Using PBEsol in VASP 6.6.1, we searched for the pressure giving a longitudinal speed of sound of 4.397 km/s for GaSb (zinc blende), to within 0.020 km/s. Runs were possible only at 0, 1, 2, 3 and 4 GPa.

The first run, at 3 GPa, gave 4.344 km/s.

The result fell short of the target. To find the direction, a second run followed at 2 GPa, which gave 4.263 km/s.

A linear estimate from the last two runs put the target near 3.7 GPa, so we ran at 4 GPa, the closest setting available. It gave 4.401 km/s.

This met the target of 4.397 km/s within the tolerance after three runs in total.